### Picking out one of the crystals that contain silicon by its formation energy

The aim is to find, among 11 crystals that contain silicon, a crystal whose formation energy is −0.3945 eV/atom to within 0.0400 eV/atom. Each candidate is calculated in turn with LDA using GPAW.

For each candidate, the volume per atom is known from previous calculations and is shown below.

```
candidate              volume per atom (Å³)
Si3Ge3Sn2 (P3m1)                      23.80
SiGe (I-4m2)                          16.38
Si4GeSn5 (Imm2)                       26.39
CuSiPS (R3m)                          17.10
PtSi (Pnma)                           14.68
Sr3LaSi8 (C222)                       21.34
TiCoSi (half-Heusler)                 13.63
NbPtSi (Pnma)                         14.70
Si3Ge3N8 (R3)                         10.32
SiO2 (P3_121)                         12.24
NiPdSiGe (Pmc2_1)                     13.51
```

For crystals that contain silicon, earlier results show that the formation energy is mostly higher where the volume per atom is larger, so the search follows that trend. The search begins with Si3Ge3N8, for which the formation energy is −0.7946 eV/atom. As the result lies below the target, the search continues with SiO2, where the volume per atom is larger at 12.24 Å³, and obtains −3.0436 eV/atom. For SiO2 the value went the wrong way despite the rule of thumb, which shows that the volume per atom alone does not decide the outcome. Even so, the search goes on. Being too low, this calls for a candidate with a volume per atom that is larger. Si4GeSn5, at 26.39 Å³, gives 0.1081 eV/atom. Following a linear estimate based on the last two results, a volume per atom near 24.13 Å³ should hit the target. Among the candidates left, Si3Ge3Sn2 (23.80 Å³) is nearest and gives 0.0989 eV/atom. As the result lies above the target, the search continues with CuSiPS, where the volume per atom is smaller at 17.10 Å³, and obtains −0.4201 eV/atom. Since this meets the target value −0.3945 eV/atom, the search is finished.